Search over thickness of a film with (0001) faces for a target electron affinity of Al2O3 (R-3c)

Target: an electron affinity of 1.92 eV (within 0.02 eV) for Al2O3 (R-3c). The thickness of a film with (0001) faces is varied and each setting is calculated with PBE in ABINIT. All crystal structures are those relaxed with PBEsol before the present runs. The answer is limited to the computed settings, which are 4.3, 6.5, 8.7 and 10.8 Å.

A first calculation at 4.3 Å yields 2.15 eV. Because the first run, at the end of the range, gave too high a value, all remaining candidates lie on one side. The next is 8.7 Å, with a result of 1.76 eV. Between 4.3 Å and 8.7 Å lies the target. At 6.5 Å, the result is 1.93 eV. With this run the target of 1.92 eV is reached within the tolerance, after three runs in all.